We want to find the biaxial strain in the plane normal to [001] at which BN (zinc blende) has a volume per atom of 6.07 Å³, allowing 0.02 Å³ either way. Each run is a calculation with PBEsol in the unnamed code. Runs are available at -3, -1.5, -1, 0, +1, +2 and +2.5 % and at no other settings.

We start at 0 % and get 5.86 Å³.

A value that is too low can be corrected with some basic physics: stretching a crystal usually gives it more volume. So we move to +1 %. This gives 5.95 Å³.

A linear estimate from the last two runs points to about +2.33 %. The nearest setting available is +2.5 %, and there the result is 6.08 Å³.

This is within the tolerance of the target, so the search ends here after three runs.